# What biaxial strain in the (0001) plane gives Si5PbC6 (P3m1) the wanted volume per atom

Aim of these runs: find the biaxial strain in the (0001) plane at which the volume per atom of Si5PbC6 (P3m1) comes to 10.425 Å³ within 0.030 Å³. Method: LDA, program: CP2K. I can only run the calculations at -3.6, -2.4, -1.2 and 0 %.

The first setting I try is 0 %. Result: 11.119 Å³. The last result is too high, and stretching a crystal usually gives it more volume. I therefore chose −1.2 % as the next setting. Result: 10.883 Å³.

Drawing a straight line through the last two results, I expect the target near −3.5 %. I run the closest setting, −3.6 %, and get 10.426 Å³. Close enough to 10.425 Å³. I stop the search after three runs.